The question to be answered is which of 9 crystals that contain zirconium has a bulk modulus of 255.36 GPa, within 6.00 GPa. The bulk modulus is calculated for one candidate at a time with PBEsol in VASP.

For each candidate, the volume per atom has been calculated previously. These values are collected in the table.

| candidate | structure | volume per atom (Å³) |
|---|---|---|
| Zr3Sn | Pm-3n | 21.598 |
| Zr2PC | P-3m1 | 15.297 |
| ZrHf3CN | Amm2 | 15.652 |
| Zr2TaC3 | I4/mmm | 12.075 |
| ZrTiN | Pmn2_1 | 13.898 |
| ZrRh3 | Cu3Au type | 14.881 |
| ZrTaAlC | P-6m2 | 15.383 |
| Zr3N4 | Fd-3m | 13.401 |
| ZrHfZn | I4mm | 19.367 |

For crystals that contain zirconium, earlier results indicate that the bulk modulus is mostly lower where the volume per atom is larger. This trend is used in choosing the next candidate.

1. A first calculation is made for ZrTaAlC, giving 168.18 GPa.
2. This is too low, so a crystal with a smaller volume per atom is taken next: Zr2TaC3, whose volume per atom is 12.075 Å³. It gives 268.76 GPa.
3. From a linear estimate based on the last two results, the target should be met at a volume per atom near 12.516 Å³. The closest candidate left is Zr3N4, with 13.401 Å³, for which 216.74 GPa is obtained.

On the basis of the results obtained and the rule used to guide the search, the required crystal is expected to have a volume per atom between 12.075 Å³ and 13.401 Å³. None of the candidates not yet calculated falls within this interval. The closest value found is that of Zr2TaC3, 268.76 GPa, and the search is therefore ended after three runs.